## Screening crystals that contain aluminium for a target minimum direct gap

SCAN calculations in VASP, one candidate at a time, are used to find which of 13 crystals that contain aluminium reaches a minimum direct gap of 1.561 eV within 0.100 eV. Previously calculated mean nearest-neighbour distances of the candidates are given below.

```
candidate,structure,mean nearest-neighbour distance (Å)
SrZrAl2O6,P4/mmm,1.977
YAlO3,R32,2.003
BaAlSiH,P3m1,2.142
AlInS3,Cm,2.370
Al3GaB2N6,P3m1,1.724
Al2InSb3,I-4m2,2.700
LuTa2AlO8,P2,1.926
HfAl2PbO6,P4/mmm,1.973
LaTiAlSnO6,F-43m,2.064
AlBAsN,R3m,1.793
BaLaTiAlO6,F-43m,2.092
ScAlBi2O6,R3,2.013
AlIn2Sb3,I-4m2,2.753
```

Earlier results for crystals that contain aluminium show that a larger mean nearest-neighbour distance mostly goes with a smaller minimum direct gap, which guides the choice.

For SrZrAl2O6, the first candidate, the minimum direct gap is 2.738 eV. To lower the result, the next candidate has a larger mean nearest-neighbour distance: AlInS3 at 2.370 Å, yielding 2.142 eV. From a straight line through the last two points, the target lies at a mean nearest-neighbour distance near 2.753 Å. We calculate AlIn2Sb3 (2.753 Å) and obtain 0.332 eV. This is too low, so a crystal with a smaller mean nearest-neighbour distance follows: Al2InSb3 (2.700 Å), giving 1.018 eV. No untried candidate has a mean nearest-neighbour distance between 2.370 Å and 2.700 Å, the interval implied by the results so far and by the rule guiding the search. The search therefore ends without a match. The closest result is 1.018 eV, for Al2InSb3.